A search over crystals that contain iron for a given net spin moment per atom

We want to find, among 10 crystals that contain iron, one with a net spin moment per atom of 0.5 μB, give or take 0.1 μB. I calculate the net spin moment per atom with WC in GPAW for one candidate after the other. I should mention that the geometries were relaxed with PBE before these calculations were done.

The table below lists the density of states near the Fermi level for each candidate, taken from earlier calculations.

```
candidate           DOS within 0.2 eV of the Fermi level (states/eV per atom)
Fe2Ni3Pt3 (Cmmm)                                                         0.82
FeNi (P4/mmm)                                                            0.65
FeCo2Pd (P4mm)                                                           0.87
FeCo (WC type)                                                           1.61
Fe2Sb (P4/nmm)                                                           0.84
Ba2NbFeO6 (Pmm2)                                                         0.24
Ba2TaFeO6 (P4/mmm)                                                       0.24
FeCo2Ni (P4mm)                                                           0.86
FeB (Cmcm)                                                               0.79
TiFeB2 (Pmn2_1)                                                          0.60
```

What helps here is that, for crystals that contain iron, earlier results show a higher density of states near the Fermi level mostly going with a larger net spin moment per atom. I picked candidates on that basis.

The first candidate was FeCo2Ni, with a net spin moment per atom of 1.6 μB. The value is too high, so the next choice was Ba2NbFeO6, whose density of states near the Fermi level is lower at 0.24 states/eV per atom. It came out at 0.4 μB. Since that is close enough to 0.5 μB, this crystal is the one the search was meant to find, and the search ends after two runs.